# Screening of crystals that contain palladium for a target value of formation energy

Among 14 crystals that contain palladium, a crystal with a formation energy of -1.06 eV/atom ± 0.02 eV/atom is sought. Candidates are calculated one after another using UPET 0.3.1 at the PET-OMat-S level. For each candidate, the volume per atom has been obtained in earlier calculations. These values are listed here.

\begin{tabular}{lrr}
\hline
candidate & structure & volume per atom (Å³) \\
\hline
Ni5Pd3 & I4/mmm & 12.611 \\
Fe2CoPd & Pmmm & 12.754 \\
PdPtSiGe & Pmc2\_1 & 15.978 \\
CoPdSi2 & P4/mmm & 12.461 \\
PdWGe & P-62m & 15.463 \\
LuPdSb & half-Heusler & 23.089 \\
Pd2SiGe & Pmm2 & 16.908 \\
Hf2Pd & I4/mmm & 19.552 \\
Co5Pd & P-6m2 & 11.723 \\
Ni2PdPt2 & Imm2 & 13.805 \\
Mn2Co2Ni3Pd & Pmm2 & 11.908 \\
CuAgPdSn & F-43m & 16.730 \\
CoNiPd2 & P2/m & 13.311 \\
FeCoPd2 & F-43m & 13.832 \\
\hline
\end{tabular}

For crystals that contain palladium, earlier results indicate that the formation energy is mostly lower where the volume per atom is larger. The candidates are chosen on this basis. A first calculation for FeCoPd2 gave a formation energy of 0.08 eV/atom. As the last result is too high, LuPdSb, with a larger volume per atom (23.089 Å³), was calculated next and gave -1.07 eV/atom. This crystal reproduces -1.06 eV/atom within the tolerance and is therefore the one that was looked for.